To locate the biaxial strain in the (0001) plane giving a band gap of 0.850 eV (within 0.006 eV) for ZrSiC2 (P6_3mc), a series of PBE calculations was run in SIESTA. The grid of settings comprised -0.75, 0, +0.75 and +1.5 % only.

Starting at -0.75 %, we obtained 0.812 eV. Since the result from the extreme setting used first was too low, all remaining candidates lay on one side of it. The run with +0.75 % followed and yielded 0.885 eV.

A straight line through the last two runs reached the target at about +0.03 %. The nearest available setting was 0 %, which gave 0.847 eV. With this result inside the tolerance, the search ended.